## Finding a target mean nearest-neighbour distance for Al2O3 (R-3c) by varying the biaxial strain in the (0001) plane

Using rigid-ion Morse in LAMMPS, we calculate the mean nearest-neighbour distance of Al2O3 (R-3c) at several settings of the biaxial strain in the (0001) plane, looking for the one that gives 1.8158 Å within 0.0009 Å. Runs are available at -1, -0.5, 0, +0.5 and +1 % and at no other settings.

The first run, at +0.5 %, gives 1.8209 Å.

The result is too high, and stretching a crystal usually moves its atoms apart. Following that, we choose −0.5 % for the next run and obtain 1.8119 Å.

The straight line through our last two points crosses the target near −0.07 %. Running at 0 %, the closest setting, gives 1.8163 Å.

That result is close enough to 1.8158 Å, and we can stop.